We want the biaxial strain in the (10-10) plane at which the volume per atom of SiO2 (P6_222) reaches 14.37 Å³, within 0.01 Å³, and we find it with Tersoff calculations in LAMMPS. Here the calculations cover -0.75, 0, +0.75 and +1.5 % and no other settings.

We start at 0 % and get 14.28 Å³. Right now we are too low. Here the physics helps: stretching a crystal usually gives it more volume. That points us to +0.75 %, which gives 14.37 Å³. We are within the tolerance now, so we can stop. In total it takes two runs.